How the pressure sets the change in volume per atom of Ba2ZrSnO6 (Fm-3m)

The aim here is to find the pressure at which Ba2ZrSnO6 (Fm-3m) has a change in volume per atom of -1.1 %, give or take 0.2 %, using calculations with PBEsol in VASP. Only certain settings are open to the calculations here, namely 2, 4, 6 and 8 GPa.

The first run, at 4 GPa, gives -2.3 %. The result lies below the target. To learn which way to move, we need a second point, so the next run is at 8 GPa. It comes out at -4.4 %. A linear estimate from the last two runs points to roughly 1.7 GPa, so the next run is at 2 GPa, the nearest available, giving -1.2 %. The result is within the tolerance, so the search finishes after three runs.